### A target elastic constant C33 among crystals of three elements

Let's find which of 15 crystals of three elements reaches an elastic constant C33 of 583.9 GPa, within 20.0 GPa. The elastic constant C33 of each candidate comes from PET-OMat-S in UPET 0.3.1, one at a time.

Each candidate's volume per atom is already known from earlier calculations, and the table shows them.

```
candidate,structure,volume per atom (Å³)
Co5Ni2Pt3,P3m1,12.64
Ni3IrSi2,P-3m1,11.63
ZnHgSe2,P-4m2,27.04
NaLi6Sc,R-3m,22.15
Cu4Te3Se,P-6m2,19.89
Zr2InSe3,P-3m1,24.69
SiGe5N8,R-3m,9.91
MgCd4S5,I-4m2,25.51
Cu2AuSn,P3m1,17.20
Ta6Si2B,P-62m,15.52
B2PN,R3m,8.80
K4CuP2,R-3m,34.02
Ba2CaN2,I4/mmm,26.81
Pb2SeS,P3m1,35.24
La2ZnRh,P4/mmm,25.03
```

Earlier results for crystals of three elements show that those with a larger volume per atom mostly have a lower elastic constant C33. That gives us a way to choose the next candidate.

The first candidate is K4CuP2, which gives 38.7 GPa. Since that's too low, we look for a smaller volume per atom. For Ni3IrSi2 the volume per atom is 11.63 Å³, and the result is 341.7 GPa. The result is below the target, so we pick a crystal with a smaller volume per atom, namely B2PN at 8.80 Å³, and get 587.5 GPa. This is close enough to the target of 583.9 GPa, so the search can stop with this crystal.